Finding the strain along [010] under uniaxial stress at which Nb2W2As3P5 (Cm) reaches a target mean nearest-neighbour distance

At which strain along [010] under uniaxial stress does the mean nearest-neighbour distance of Nb2W2As3P5 (Cm) reach 2.476 Å, within 0.001 Å? Calculations with r2SCAN in VASP 6.6.1 answer this. Calculations can be done at -2, -1, 0, +1 and +2 % and at no other setting.

At 0 %, the first run gives 2.478 Å. It is known that stretching a crystal usually moves its atoms apart. With the current value too high, the search continues at -1 %, which yields 2.476 Å. This agrees with 2.476 Å to within the tolerance, and the search is complete.